Search over biaxial strain in the (100) plane for a wanted density of ZrHf2TiSe8 (P2)

What biaxial strain in the (100) plane brings the density of ZrHf2TiSe8 (P2) to 6.555 g/cm³, within 0.010 g/cm³? This was settled by calculations with rev-vdW-DF2, using VASP. The answer has to be looked for among -1.6, -0.8, 0, +0.8 and +1.6 %, since runs are possible at these settings only.

The first run, at 0 %, gave 6.480 g/cm³.

So far the value is too low. The next setting, -0.8 %, was picked on the side indicated by the fact that stretching a crystal usually lowers its density, and it gave 6.555 g/cm³.

This lies within the tolerance, and the search was stopped after two runs.